### Transverse speed of sound among crystals that contain tantalum

Search across 11 crystals that contain tantalum. Target transverse speed of sound: 3.946 km/s ± 0.060 km/s. Each candidate is run with PET-OMat-S in UPET.

Earlier calculations supply volume per atom for all candidates, listed below.

```
candidate   structure  volume per atom (Å³)
Ta2CuRu          P4mm                 15.61
TaMoN2           Pmm2                 10.56
TaNb2MoAs8         Pm                 18.17
TaNb3P4          C2/m                 16.53
TaGaO4           C2/m                 12.89
Ta4V6SiSn       P-3m1                 15.50
TiTa2NbO8        Pmmm                 11.85
Ta2NbGe3        P-3m1                 18.31
Ta3Si2Ge4          C2                 15.86
TiTaAlCo         Pmmm                 14.90
Ta2VMoP4           Pm                 15.19
```

For crystals that contain tantalum, a larger volume per atom has mostly gone with a lower transverse speed of sound in earlier results. That trend steers the selection.

Starting point Ta2CuRu, result 2.295 km/s.

This lies below the target. A crystal with a smaller volume per atom is tried next: TiTa2NbO8, at 11.85 Å³. The result is 3.760 km/s.

The last two points, joined by a straight line, reach the target at volume per atom ≈ 11.37 Å³. Next TaMoN2 (10.56 Å³): 3.959 km/s.

Target met. This crystal ends the search after three runs.